Matching a wanted elastic constant C13 among crystals that contain sulfur

The task is to find, among 12 crystals that contain sulfur, one with an elastic constant C13 of 46 GPa within 1 GPa. The elastic constant C13 is calculated with PBE in VASP, candidate by candidate.

Earlier calculations have already provided the volume per atom of every candidate:

```
candidate          volume per atom (Å³)
BaMgS2 (R-3m)                    25.014
Zn3CdS4 (P3m1)                   21.584
MgHgS2 (P3m1)                    24.968
CdHgS2 (P4/mmm)                  21.258
Mg2TeS (P4/mmm)                  22.509
MnHgS2 (P3m1)                    24.408
Zn4TeSeS2 (P-4m2)                23.204
MgZn2SeS2 (I-4m2)                22.249
AlGaAg2S4 (I-4)                  21.854
Mg4TeSe2S (P3m1)                 27.594
LaLuSO2 (P3m1)                   21.935
Mg2Cd2TeS3 (P3m1)                26.781
```

For crystals that contain sulfur, earlier results link a larger volume per atom mostly to a lower elastic constant C13. The next candidate is chosen accordingly.

The first calculation, for AlGaAg2S4, gives 53 GPa. This is too high, so next is a crystal with a larger volume per atom: Zn4TeSeS2, with 23.204 Å³. It gives 46 GPa. The calculation for Zn4TeSeS2 gives 46 GPa, meeting the target. The search ends after two runs.